The question addressed here is at which biaxial strain in the (010) plane the volume per atom of Ta5Ag3 (C2/m) comes to 17.60 Å³, allowing a deviation of 0.02 Å³. Calculations with r2SCAN, run in VASP, are used to answer it. The settings available for runs are -0.8, 0, +0.8 and +1.6 %, and each run uses exactly one of them.

A first calculation at 0 % returns 17.77 Å³. The result up to here was too high. Given that stretching a crystal usually gives it more volume, the appropriate next setting was -0.8 %, and it gave 17.61 Å³. The result falls within the tolerance around the target 17.60 Å³, which ended the search after two runs.